**Matching the mean nearest-neighbour distance of Ga2O3 (R-3c) to a target value through the pressure**

For Ga2O3 (R-3c), the pressure giving a mean nearest-neighbour distance of 1.900 Å (within 0.002 Å) is determined by a series of PBEsol runs in VASP. Calculations are available for 0, 3, 6 and 12 GPa only.

The search is started at 0 GPa, which gives 1.932 Å. It is known that pressure usually brings the atoms closer together. As the current value is too high, 6 GPa is run next and gives 1.915 Å. A straight line through the last two runs reaches the target at about 11.3 GPa. The nearest available setting, 12 GPa, gives 1.900 Å. The target of 1.900 Å is met at 12 GPa, with 1.900 Å, after three runs.